# Screening crystals of space group Fm-3m for a target Debye temperature

There are 14 crystals of space group Fm-3m to choose from. The aim is a Debye temperature of 598.54 K, within 9.00 K. Candidates are calculated one after the other with MACE-MPA-0+D3(BJ) in MACE. The mean atomic mass of all candidates is already available. It is listed below.

```
candidate,mean atomic mass (u)
Sr2ScNbO6,40.9
Ba2GdSbO6,65.0
Sr2YFeO6,41.6
Sr2ZrPdO6,46.9
TiCd2SiO6,39.7
Ba2YbSbO6,66.5
Ba2TaBiO6,76.1
SrCaSn2O6,46.1
BaSrHf2O6,67.8
Sr2TiPbO6,52.6
BaSrTi2O6,41.7
BaSrZr2O6,50.3
Sr2HfGeO6,52.2
Ba2BiSbO6,70.1
```

We use a rule from earlier results for crystals of space group Fm-3m. In these crystals, the Debye temperature mostly falls as the mean atomic mass rises. So a higher mean atomic mass points to a lower Debye temperature.

The search begins with Sr2HfGeO6, which gives 554.38 K. The result is too low. The search moves to a lower mean atomic mass. The next candidate is SrCaSn2O6, at 46.1 u. It yields 546.74 K. The result for SrCaSn2O6 is further from the target than before. This runs against the rule of thumb. Other factors besides the mean atomic mass play a part. The search continues. Since the result is too low, the next candidate has a lower mean atomic mass. It is TiCd2SiO6, whose mean atomic mass is 39.7 u. The calculation gives 598.66 K. The result lies within the tolerance. So this is the crystal sought.